The aim here is to find the share of Si replaced by Sn at which Si (diamond) has a density of 2.333 g/cm³, within 0.200 g/cm³, using SevenNet-l3i5 calculations in SevenNet. Calculations can be carried out only at 0, 37.5, 62.5, 75 and 100 %, so any answer is restricted to these settings.

The search begins with a run at 37.5 %. The result is 3.970 g/cm³. Since the value is too high and one run gives no sense of direction, 75 % is tried next. The result is 5.062 g/cm³.

The value has moved further from the target, so the search continues on the other side, at 0 %. The result is 2.284 g/cm³. That is within the tolerance of the target value, and no further runs are needed.

The following table records each of the runs in turn, from first to last.

```
share replaced (%)	density (g/cm³)
37.5	3.970
75	5.062
0	2.284
```